**Locating a desired value of mean nearest-neighbour distance among crystals that contain oxygen**

The question is which of 9 crystals that contain oxygen has a mean nearest-neighbour distance of 1.6782 Å, within 0.0080 Å. The mean nearest-neighbour distance is calculated with BLYP in SIESTA 5.4.2, one candidate at a time.

The candidates are listed below together with their known mean atomic masses.

| candidate | structure | mean atomic mass (u) |
|---|---|---|
| TiSnPb2O6 | P4/mmm | 67.7 |
| Ca2HfSnO6 | Amm2 | 47.3 |
| HfSi2O6 | C222 | 36.7 |
| SrLa4PbO8 | Amm2 | 69.9 |
| HfWO4 | P4/mmm | 71.1 |
| IrRu3O8 | C2/m | 52.0 |
| LaGa2BiO6 | R3 | 58.3 |
| CaZn5O6 | Cm | 38.6 |
| HfTi2Pb3O9 | Cmmm | 69.3 |

In earlier results for crystals that contain oxygen, the mean atomic mass and the mean nearest-neighbour distance mostly rise together, and this relation guided which candidate came next.

Starting with CaZn5O6, the calculation gives a mean nearest-neighbour distance of 2.0359 Å.

This is too high, so a crystal with a lower mean atomic mass is taken next: HfSi2O6, with a mean atomic mass of 36.7 u. It gives 1.6812 Å.

Its result meets the target of 1.6782 Å within the tolerance, which identifies it as the crystal sought.